Goal: a mean nearest-neighbour distance of 2.473 Å for WMoSe2S2 (P-6m2), within 0.001 Å, by adjusting the biaxial strain in the (0001) plane. Calculations: r2SCAN+D3(BJ)-ATM, the unnamed code. Runs are possible at -1, -0.5, 0, +0.5 and +1 % and at no other settings.

I began with -0.5 % and got 2.463 Å. The result so far is too low. Since stretching a crystal usually moves its atoms apart, I moved to +0.5 %, which gives 2.470 Å. Drawing a straight line through the last two results puts the target near +0.93 %. So next is +1 %, giving 2.473 Å. The target of 2.473 Å is met within the tolerance, and the search stops.